Calculations with PET-OMAD-S in UPET 0.3.1 were run to find the pressure that brought the maximum zone-centre phonon frequency without LO shift of Zr2Ni (I4/mcm) to 259.06 cm⁻¹ within 2.00 cm⁻¹. No runs could be made outside the settings 0, 2, 4 and 6 GPa.

The starting point was 0 GPa. The result was 227.63 cm⁻¹.
The search started from an end setting, where the value was found to be too low. This left settings on one side only. 4 GPa followed and yielded 247.78 cm⁻¹.
A linear estimate from the last two results put the target at about 6.2 GPa. The run was made at 6 GPa, the closest setting, and gave 257.97 cm⁻¹.
The tolerance was met, and the search ended here.